For Cu3Sn (Pmmn), find the biaxial strain in the (001) plane that gives a volume per atom of 13.71 Å³, to within 0.02 Å³. You compute each setting with r2SCAN+rVV10 in VASP. You can run the calculation only at -2.4, -1.2, 0, +1.2 and +2.4 %.

The first run, at 0 %, gives 13.91 Å³. So far the result is too high. We know that stretching a crystal usually gives it more volume. This tells us which side to search, and the next run uses -1.2 %, which gives 13.80 Å³. A linear estimate from the last two runs points to about -2.2 %. You take the closest setting, -2.4 %, and get 13.70 Å³. This lies within the tolerance, so the search stops.